The task is to bring the mean nearest-neighbour distance of La2TiCoO6 (Fm-3m) to 2.117 Å, within 0.002 Å, by changing the pressure. Each run is a MACE-MPA-0 calculation in MACE. Only a fixed set of settings can be used. These are 0, 4, 8 and 16 GPa.

We start at 4 GPa. The result is 2.104 Å. From physics we know that pressure usually brings the atoms closer together. The current value is too low, so we move to 0 GPa. The result is 2.117 Å. That is within the tolerance, so the search stops here.